The question is which of 13 crystals of the Cu3Au type that contain platinum has a Young's modulus equal to 180 GPa to within 5 GPa. Candidates are calculated one after another with PET-OMat-S, using UPET 0.3.1.

Earlier calculations give the following values of volume per atom for the candidates.

```
candidate	volume per atom (Å³)
Pt3Pb	17.58
Ni3Pt	12.11
Pd3Pt	15.32
AuPt3	16.13
NiPt3	14.52
TaPt3	15.94
Pt3Ru	15.16
CuPt3	14.73
ScPt3	16.05
Co3Pt	12.17
Pt3Sn	16.72
FePt3	14.91
AgPt3	15.98
```

In earlier results for crystals of the Cu3Au type that contain platinum, crystals with a larger volume per atom mostly had a lower Young's modulus, and this is used to direct the search.

Candidate 1: Pt3Sn. Calculated Young's modulus: 151 GPa. To raise the result, TaPt3 is chosen, whose volume per atom is smaller (15.94 Å³). Its value is 169 GPa. A straight line through the last two results puts the target at a volume per atom of about 15.46 Å³. Of the remaining candidates, Pd3Pt (15.32 Å³) comes nearest. It gives 124 GPa. The value for Pd3Pt deviates from the trend expected from its volume per atom. Factors other than volume per atom evidently contribute. The search goes on. Since the value falls short of the target, the search moves to a smaller volume per atom. NiPt3, at 14.52 Å³, gives 202 GPa. From a linear estimate, the target corresponds to a volume per atom near 14.75 Å³. CuPt3, with 14.73 Å³, is the nearest remaining choice and gives 182 GPa. This crystal is the one sought, and the search ends.